At which strain along [11-20] under uniaxial stress does the volume per atom of GdNi5 (P6/mmm) reach 13.00 Å³, within 0.02 Å³? I answered this with PBEsol calculations in the unnamed plane-wave code. I have -3, -1.5, 0, +1.5 and +3 % to choose from when setting up runs, and nothing in between.

Starting at 0 %, I get 13.11 Å³. The result so far is too high. Since stretching a crystal usually gives it more volume, I moved to −3 %, which gives 12.95 Å³. Drawing a straight line through the last two results puts the target near −2.1 %. So next is −1.5 %, giving 13.03 Å³. The search ends without a match. The target of 13.00 Å³ lies between the results for −3 % and −1.5 %, which are neighbouring settings, but neither is within the tolerance. The closest is −1.5 %, with 13.03 Å³. A straight line between the two results reaches the target at about −2.1 %.